The question for In2O3 (C2/m) is at which biaxial strain in the (100) plane its volume per atom reaches 13.46 Å³, within 0.03 Å³. We answer it with PBEsol calculations in VASP 6.6.1. Runs exist for -2, -1, 0, +1 and +2 % and for no other settings, so the question has to be answered on this grid.

A first calculation at 0 % yields 13.23 Å³. Our current result is too low. We know from physics that stretching a crystal usually gives it more volume. This points to +2 % as the next setting, and the calculation gives 13.51 Å³. Since the results at 0 % and +2 % bracket the target, we choose +1 %, which lies between them, and obtain 13.37 Å³. No setting meets the tolerance. The target of 13.46 Å³ falls between the results for the neighbouring settings +1 % and +2 %, and there is no setting between these two to try. Of the two, +2 % comes closer, giving 13.51 Å³. Interpolating linearly, we would expect the target near +1.6 %.